**Density of Ge (diamond) as a function of pressure**

For Ge (diamond), the density should be 5.481 g/cm³, within 0.020 g/cm³. Which pressure gives this? MS2 calculations in GPAW are used to find out. The available settings are 0, 1.5, 3, 4.5 and 6 GPa, and no others.

The calculation at 0 GPa comes first. It gives 5.280 g/cm³. The result is too low. Recall that pressure raises the density. We therefore try 3 GPa and get 5.481 g/cm³. The result is close enough to 5.481 g/cm³. The search ends after two runs.